# Finding the biaxial strain in the (001) plane that gives Al3Cu4PtRu4 (Cm) a chosen density

Calculations with PBE in the unnamed code are used to find the biaxial strain in the (001) plane at which the density of Al3Cu4PtRu4 (Cm) comes to 9.720 g/cm³, within 0.020 g/cm³. The choice is limited to -2, -1, 0, +1 and +2 %, since these are the only settings at which runs can be made.

The result of the first run, at 0 %, is 9.555 g/cm³.

It is known that stretching a crystal usually lowers its density. As the value obtained so far is too low, the search moves to -2 %, and the result there is 9.723 g/cm³. The result lies within the tolerance, and the search stops here.